This search goes through 8 crystals that contain sulfur one at a time, calculating the density with PET-OMAD-S in UPET, until one reaches 6.46 g/cm³ within 0.10 g/cm³. Known values of the mean atomic mass for the candidates are as follows.

| candidate | structure | mean atomic mass (u) |
|---|---|---|
| MgSn2S3 | Immm | 60 |
| Zn2Cd3HgS6 | Cm | 72 |
| CaMg2S3 | P-3m1 | 31 |
| Be3HgSe2S2 | Pmm2 | 56 |
| Cd2Hg2SeS3 | P3m1 | 100 |
| Ba4SeS3 | Pm-3m | 91 |
| Ge5Te2Se2S | Cm | 81 |
| Mg5ZnSeS5 | P2 | 36 |

For crystals that contain sulfur, earlier results show that a higher mean atomic mass mostly goes with a higher density. The choice of candidate follows this. The first candidate is MgSn2S3, with a density of 4.55 g/cm³. That is too low, so next is a crystal with a higher mean atomic mass: Ba4SeS3, at 91 u. It gives 4.59 g/cm³. The result is below the target, so we moved to Cd2Hg2SeS3, whose mean atomic mass is higher at 100 u. It gives 6.43 g/cm³. This is the crystal sought, so the search ends here.